**Finding the pressure at which V3Si (Pm-3n) reaches a given lattice parameter a**

Calculations with LDA in GPAW are used to find a pressure for V3Si (Pm-3n). At that setting, the lattice parameter a should equal 4.5391 Å within 0.0040 Å. The choice of setting is limited. A run can be made at 0, 4, 8 and 12 GPa only.

At 0 GPa, the starting point, the value is 4.6135 Å. So far the result is too high. It is known that pressure usually shortens the lattice parameters. The search therefore moves to 4 GPa. The value there is 4.5864 Å. A straight line through the last two runs reaches the target at about 11.0 GPa. The nearest available setting is 12 GPa. It gives 4.5375 Å. This lies within the tolerance of the target, so the search ends.